### Finding a target transverse speed of sound among crystals of two elements

Target: a transverse speed of sound of 2.788 km/s ± 0.090 km/s, among 11 crystals of two elements. Each transverse speed of sound is calculated individually with MACE-MPA-0 in MACE.

For each candidate, the mean nearest-neighbour distance is already known from previous calculations:

| candidate | structure | mean nearest-neighbour distance (Å) |
|---|---|---|
| Co3Rh | Pmm2 | 2.51 |
| GeB4 | Cm | 1.79 |
| Ge3N4 | I-43d | 1.87 |
| Si7C5 | P3m1 | 1.86 |
| CdS | rock salt | 2.75 |
| ZnO | zinc blende | 2.01 |
| TaW7 | Cmmm | 2.75 |
| MoC | WC type | 2.19 |
| Al3Cu | Cmmm | 2.71 |
| SmGd | NiAs type | 3.58 |
| Sc4O | Pm-3m | 2.47 |

The choice of candidate follows a trend seen in earlier results for crystals of two elements: a larger mean nearest-neighbour distance mostly comes with a lower transverse speed of sound. First, Sc4O is calculated, giving a transverse speed of sound of 3.628 km/s. Too high. The next candidate, TaW7, has a larger mean nearest-neighbour distance of 2.75 Å and gives 2.702 km/s. This crystal meets the target of 2.788 km/s within tolerance, so the search stops.